Searching crystals that contain oxygen for a target band gap

Which of 12 crystals that contain oxygen has a band gap of 5.1 eV, within 0.2 eV? We calculate the band gap one candidate at a time with HSE06 in the unnamed plane-wave code. The geometries used here come from an earlier relaxation with r2SCAN. For every candidate, the mean atomic mass is already known and listed here.

\begin{tabular}{lrr}
\hline
candidate & structure & mean atomic mass (u) \\
\hline
GaIn2Cu3O6 & C2/m & 48.83 \\
SrCu2O2 & I4\_1/amd & 49.34 \\
SiO2 & rutile & 20.03 \\
ZrTiO4 & Pmma & 33.85 \\
LaScAl2O6 & R32 & 33.38 \\
CaO2 & I4/mmm & 24.03 \\
SrHgO2 & Pnma & 80.05 \\
MoGeO2 & R-3m & 50.14 \\
Mg2Sc6O & Fm-3m & 37.15 \\
KLiBi2O6 & R3m & 56.00 \\
SrRuO3 & I4/mcm & 47.34 \\
HfSiSn2O8 & Cmmm & 47.67 \\
\hline
\end{tabular}

Among crystals that contain oxygen, a higher mean atomic mass has mostly gone with a smaller band gap in earlier results, which helps us decide what to try.

1. Our first calculation is for SrCu2O2, and it gives a band gap of 3.2 eV.
2. With the result below the target, the next choice is Mg2Sc6O, which has a lower mean atomic mass of 37.15 u. Its result is 0.0 eV.
3. With Mg2Sc6O, the result went the wrong way, so the mean atomic mass clearly is not the whole story. We keep searching. We need to go up, so we try a lower mean atomic mass: CaO2 at 24.03 u, which gives 5.0 eV.

This crystal is the one we were looking for, and the search stops here.